The share of O replaced by Cl at which the lattice parameter a of BaTiO3 (Amm2) attains 4.25 Å, within 0.02 Å, was located by means of PBEsol calculations in VASP 6.6.1. Runs are available at 0, 5.56, 8.33 and 16.67 % and at no other settings.

At 0 %, the initial run gave a value of 3.95 Å. The result at the limiting setting was too low, which left a single direction open for the search. The value obtained with 8.33 % was 4.26 Å. With this value inside the tolerance, the search was concluded.